# The transverse strain of AlCuO2 (R-3m) as a function of strain along [0001] under uniaxial stress

Calculations with r2SCAN, run in VASP, were set up to find the strain along [0001] under uniaxial stress at which the transverse strain of AlCuO2 (R-3m) reached -0.23 %, give or take 0.05 %. Only a fixed set of settings was available for the simulations: -2, -1, +1 and +2 %.

Starting at -2 %, the calculation returned 0.51 %. With the current value too high, the search drew on a basic fact: a crystal that is stretched in one direction usually shrinks across it. Following it, the next run was made at -1 % and gave 0.24 %. According to a linear estimate from the last two points, the target lay at about +0.7 %. The run at +1 %, the nearest setting, gave -0.21 %. That settled it. The result lay within the tolerance, and three runs had been enough.

All of these runs are collected in the following table, in the order they were carried out.

| strain (%) | transverse strain (%) |
|---|---|
| -2 | 0.51 |
| -1 | 0.24 |
| 1 | -0.21 |